This search varies the biaxial strain in the (010) plane for Ga2O3 (C2/m). The target is a minimum direct gap of 2.00 eV, give or take 0.01 eV. The calculations use PBE in Quantum ESPRESSO 7.5. We can run at 0, +0.5, +1 and +1.5 %. No other settings are possible.

The search begins with a run at 0 %, which gives 2.05 eV. The first run sat at the edge of the available settings. Its value came out too high. All remaining candidates lie on one side, and +1 % is next. It yields 1.96 eV.

A straight line through the last two runs reaches the target at about +0.56 %. The nearest available setting is +0.5 %. It gives 2.01 eV. This is close enough to the target of 2.00 eV. The search is complete.

The table below lists all runs in the order they were made.

```
strain (%)  minimum direct gap (eV)
0                              2.05
1                              1.96
0.5                            2.01
```